## Matching a desired maximum zone-centre phonon frequency without LO shift within crystals of two elements

This search goes through 13 crystals of two elements to find a maximum zone-centre phonon frequency without LO shift of 443 cm⁻¹ within 30 cm⁻¹. The calculations use r2SCAN in the unnamed plane-wave code, one candidate at a time.

Previous calculations give the mean nearest-neighbour distance of all candidates. They are shown in the following table.

```
candidate	structure	mean nearest-neighbour distance (Å)
Al2Se3	I4_1md	2.371
La2Sn	P6_3/mmc	3.340
Li3P	P6_3/mmc	2.473
Th2Tl	I4/mcm	3.255
BaAl2	P4/nmm	2.999
GaP	wurtzite	2.358
TiO2	P6_222	1.808
RuSe2	Pa-3	2.479
LaCu2	P6/mmm	2.704
WS3	P6/mmm	2.335
In2O	Pn-3m	2.176
SiO2	C222_1	1.607
FeSb	P6/mmm	2.715
```

We rely on a trend found in earlier results for crystals of two elements. A larger mean nearest-neighbour distance there mostly comes with a lower maximum zone-centre phonon frequency without LO shift. This trend informs which candidate to try.

1. The first candidate is TiO2, with a maximum zone-centre phonon frequency without LO shift of 990 cm⁻¹.
2. This result is too high, so the next candidate should have a larger mean nearest-neighbour distance. It is LaCu2, with a mean nearest-neighbour distance of 2.704 Å, and gives 182 cm⁻¹.
3. A straight line through the last two results puts the target at a mean nearest-neighbour distance of about 2.415 Å. Of the remaining candidates, Al2Se3 comes nearest, with 2.371 Å. It gives 461 cm⁻¹.

This crystal meets the target within the tolerance. The search is complete.